We look for the share of Co replaced by Ir that brings the lattice parameter a of GaCo (CsCl type) to 2.949 Å, within 0.009 Å, using PBEsol calculations in VASP 6.6.1. Each candidate setting must come from this list: 0, 25, 50, 75 and 100 %.

Starting at 75 %, we get 2.988 Å. Too high. To find the direction, we add a run at 25 % and obtain 2.899 Å. Fitting a straight line to the last two runs, we expect the target at about 53 %. The run at 50 %, the nearest setting, returns 2.948 Å. This one is within the tolerance, and the search finishes.

The following table collects each calculation from the text, in the sequence in which it ran.

```
share replaced (%)  a (Å)
75                  2.988
25                  2.899
50                  2.948
```